We run ABINIT 10.8.3 with PBEsol on Li2O (antifluorite) and change the share of O replaced by S until the volume per atom lands on 15.213 Å³, within 0.400 Å³. The settings we can actually compute are 0, 25, 50, 75 and 100 %, and that is the full list.

At 0 %, our first calculation gives 7.990 Å³.
Starting at an end of the range, we get a value that is too low. That leaves one direction to search in. 25 % comes next and gives 9.710 Å³.
We move in the right direction, just not far enough. Next comes 50 %, and it gives 11.406 Å³.
That step goes the right way but not far enough, so we push on to 75 %, which gives 13.174 Å³.
Good direction, too short a step. We go further, to 100 %, and get 15.070 Å³.
This one lands close enough to 15.213 Å³, inside the tolerance, and the search ends.